Which of 9 crystals of space group P1 had an effective electron mass of 1.571 mₑ, within 0.050 mₑ? We calculated one candidate after another with r2SCAN in VASP 6.6.1.

The band gap of each candidate was known from earlier calculations:

```
candidate,band gap (eV)
TaNbS5,0.559
HfSi2GeO8,4.545
Cs4GeSnI7Cl5,0.844
Mg3Si2Ge2SnN8,2.186
Al2In4SbAs3P2,0.757
Ag4SiGeS6,1.258
Zn3CdSi2Ge2O12,3.248
Rb3KSn2I12,1.014
TeH2O3,3.998
```

The choice was guided by earlier results for crystals of space group P1: a larger band gap mostly went with a larger effective electron mass.

For the first candidate, HfSi2GeO8, the effective electron mass came out as 1.985 mₑ. The result was above the target, so Zn3CdSi2Ge2O12 came next, at a smaller band gap of 3.248 eV. It gave 0.279 mₑ. A linear estimate from the last two results gave a band gap of about 4.230 eV. The closest remaining candidate was TeH2O3 (3.998 eV), which gave 0.859 mₑ. The search ended without a match. Going by the results so far and the rule that guided the search, the wanted crystal should have had a band gap between 3.998 eV and 4.545 eV, but none of the untried candidates fell in that range. The closest result was that of HfSi2GeO8, at 1.985 mₑ.